Using SevenNet-l3i5 in SevenNet, we look for the biaxial strain in the (0001) plane at which TaW4C5 (P-6m2) has a density of 14.46 g/cm³, give or take 0.05 g/cm³. Only the settings 0, +1.5, +3 and +4.5 % can be used for runs.

The search begins with a run at +4.5 %, which gives 14.16 g/cm³. The current value is too low. Since stretching a crystal usually lowers its density, the next setting has to lie on the side that corrects this, which is +3 %. It gives 14.49 g/cm³.

That is close enough: 14.49 g/cm³ at +3 %. The search is finished after two runs. If one interpolates between the runs, 14.46 g/cm³ itself falls at about +3.14 %.